## Density of VC (rock salt) as a function of pressure

For VC (rock salt), I searched for the pressure that gives a density of 6.109 g/cm³, within 0.020 g/cm³. The runs used GFN1-xTB in tblite 0.8.0. At the moment the only settings I can compute are 0, 3, 6 and 12 GPa.

Starting at 0 GPa, I got 5.955 g/cm³.

The current value is too low. The relevant fact here is that pressure raises the density. Following it, the next setting is 3 GPa. That run gives 6.039 g/cm³.

A linear estimate through the last two runs points to about 5.5 GPa. 6 GPa is the nearest setting available, and it gives 6.118 g/cm³.

That is within the tolerance, so the search stops here.